The task is to find, among 14 crystals that contain zinc, a crystal with an effective electron mass of 0.20 mₑ, give or take 0.02 mₑ. We compute the candidates one by one with r2SCAN in VASP. For each candidate, the band gap is known from earlier calculations:

| candidate | structure | band gap (eV) |
|---|---|---|
| ZnGeN2 | R-3m | 1.3 |
| ZnF2 | P6_222 | 4.8 |
| Zn2SiO4 | I-42d | 3.4 |
| Mg3ZnSeS3 | Pm | 3.2 |
| MgZnCd2O4 | P1 | 1.0 |
| Mg2ZnSnO4 | I4mm | 2.2 |
| Zn3Cd3SeS5 | P3m1 | 1.7 |
| ZnCdSi4O10 | Amm2 | 3.3 |
| ZnWPb2O6 | Fm-3m | 3.0 |
| Zn3Se2S | Cmc2_1 | 2.2 |
| HfZn4SnO8 | P2/m | 2.3 |
| ZnSiAsP | I2_12_12_1 | 1.4 |
| ZnBeSi2As4 | I-42m | 0.8 |
| ZnSnO2 | Pmmn | 1.1 |

For crystals that contain zinc, those with a larger band gap mostly have a larger effective electron mass. We use this to choose the next candidate. The search begins with Zn2SiO4. The result is 0.35 mₑ. Since the result is too high, the next candidate has a smaller band gap: ZnWPb2O6, at 3.0 eV, giving 1.41 mₑ. Against the rule of thumb, ZnWPb2O6 moves away from the target. The band gap is not all that matters. Since the result is too high, the next candidate has a smaller band gap: MgZnCd2O4, at 1.0 eV, giving 0.19 mₑ. That matches 0.20 mₑ. The search ends after three runs.